The question here is at which biaxial strain in the (010) plane the volume per atom of SiGe5N8 (Pm) reaches 11.74 Å³, within 0.04 Å³. We answer it with PBEsol calculations in VASP. Keep in mind that runs are possible only at -3, -2, -1 and 0 %, and at no other setting.

First we try -1 %. The result is 11.84 Å³. Here the physics tells us where to go: stretching a crystal usually gives it more volume. Our value is too high, so we step to -3 % and get 11.49 Å³. Putting a straight line through the last two results puts the target at roughly -1.6 %. The closest setting is -2 %, and there we get 11.66 Å³. We end up with -2 % and -1 %, two neighbouring settings whose results bracket 11.74 Å³ without either falling within the tolerance. The closer one is -2 %, at 11.66 Å³. A straight line between them crosses the target at about -1.6 %.